The lattice parameter c of Ta5CN4 (R-3m) should come to 39.71 Å, within 0.01 Å. The question is which pressure achieves this. Runs with SevenNet-l3i5 in SevenNet 0.13.0 are used to find out. Only 0, 1.5, 3 and 4.5 GPa can be used. Other settings are not available for runs.

A first calculation at 0 GPa gives 39.81 Å. So far the result is too high. Since pressure usually shortens the lattice parameters, the search moves to 1.5 GPa. That run gives 39.77 Å.

The value moved toward the target but stopped short. So the next run goes further, to 4.5 GPa. The result is 39.66 Å. A straight line through the last two runs reaches the target at about 3.1 GPa. The nearest available setting is 3 GPa. It gives 39.71 Å. The result meets the target of 39.71 Å within the tolerance. The search stops after four runs.